At which share of Ge replaced by C does the Young's modulus of SiGe (zinc blende) reach 127.5 GPa, within 4.0 GPa? We answer this with PET-OMAD-S calculations in UPET. Only the settings 0, 25, 50, 75 and 100 % can be used.

The search begins at 50 %, which gives 163.5 GPa. This is too high. One run does not show which way to go, so a second run is made at 100 %. It gives 408.1 GPa. That moved away from the target. We switch to 0 % and get 115.7 GPa. The target lies between the results at 0 % and 50 %. The next run is at 25 %, between the two. It gives 126.9 GPa. The result meets the target of 127.5 GPa within the tolerance. The search ends after four runs.